The target is a lattice parameter c of 7.5936 Å for ZnAlSbTe (R3m). A deviation of up to 0.0200 Å is acceptable. We change the share of Zn replaced by Mg and calculate with r2SCAN in GPAW. Keep in mind that only a few settings are available. They are 0, 33.3, 66.7 and 100 %.

We begin at 0 %. The first run gives 7.5114 Å.

A result that is too low at the outermost setting leaves only one direction open. The subsequent run therefore used 66.7 %, for which the value was 7.7054 Å.

From the last two runs, a linear estimate gives about 28 %. The nearest available setting is 33.3 %. It yields 7.5981 Å.

That is what we wanted. The target of 7.5936 Å is reached within the tolerance, and the search ends after three runs.